### Finding a chosen effective hole mass in one of the crystals of four elements

Goal: find among 10 crystals of four elements one with an effective hole mass of 0.95 mₑ within 0.08 mₑ. Candidates are calculated one after another using PBEsol in GPAW. The following table gives the minimum direct gap of each candidate. All values come from earlier calculations.

| candidate | structure | minimum direct gap (eV) |
|---|---|---|
| SiGeAs2O | P2_1 | 0.9 |
| Sr2PdTeO6 | I4/m | 1.2 |
| Y2ZrHfO7 | Cm | 4.5 |
| CuAgBrCl | P3m1 | 0.3 |
| ScAl2InO6 | R3 | 3.5 |
| YScSi2O7 | C2 | 4.9 |
| LiZnPS4 | I-4 | 3.0 |
| HfSnPb2O6 | P4/m | 2.3 |
| ZrZn2SiO6 | R3 | 3.5 |
| Sc4AlInN6 | C2/m | 1.6 |

For crystals of four elements, earlier results link minimum direct gap and effective hole mass. A larger minimum direct gap mostly means a larger effective hole mass. The next candidate is chosen on that basis.

1. First: Sc4AlInN6. Result: 0.49 mₑ.
2. The result is below the target. HfSnPb2O6 has a larger minimum direct gap (2.3 eV) and is tried next. It gives 0.52 mₑ.
3. That is too low. Next comes a crystal with a larger minimum direct gap: LiZnPS4, at 3.0 eV. It gives 0.92 mₑ.

This crystal fits. The search is complete after three runs.